The aim is to find, among 9 crystals of three elements, a crystal with a Young's modulus of 13 GPa, accepted within 3 GPa. Each candidate is calculated separately with SevenNet-0, using SevenNet. The following table gives the volume per atom of the candidates, as obtained in earlier calculations.

| candidate | structure | volume per atom (Å³) |
|---|---|---|
| Pb2SeS | P4/mmm | 28.6 |
| In2TeS | R-3m | 27.3 |
| Ca3PF3 | Pm-3m | 21.7 |
| TaCo6Ge6 | P6/mmm | 13.1 |
| Ti6AlN7 | C2/m | 9.5 |
| In2AsP | Pmm2 | 27.9 |
| AlGa2P3 | I-4m2 | 20.9 |
| MnFe7Pt8 | Cmmm | 14.0 |
| Hf2GeN4 | R3m | 12.4 |

Previous results for crystals of three elements point to a common trend, in which candidates with a larger volume per atom mostly have a lower Young's modulus. This trend is used to pick the next candidate.

The first candidate is Ca3PF3, with a calculated Young's modulus of 79 GPa.

Since the value is too high, a candidate with a larger volume per atom is chosen next. This is In2TeS, whose volume per atom is 27.3 Å³, and its result is 15 GPa.

That meets the target of 13 GPa within the tolerance, and the search stops after two runs.